# Choice of biaxial strain in the (001) plane for a set strain normal to the plane of SrTe (rock salt)

The question is at which biaxial strain in the (001) plane the strain normal to the plane of SrTe (rock salt) reaches −0.17 %, within 0.03 %. Calculations with LDA in VASP answer it. Runs are available only at the following settings: -1.6, -0.8, +0.8 and +1.6 %.

The search starts at +1.6 %. The value there is −0.35 %. It is known that a crystal that is stretched in a plane usually gets thinner across it. The value reached so far is too low. The next run therefore uses +0.8 %. Its result is −0.17 %. The result matches the target of −0.17 % within the tolerance. The search stops after two runs.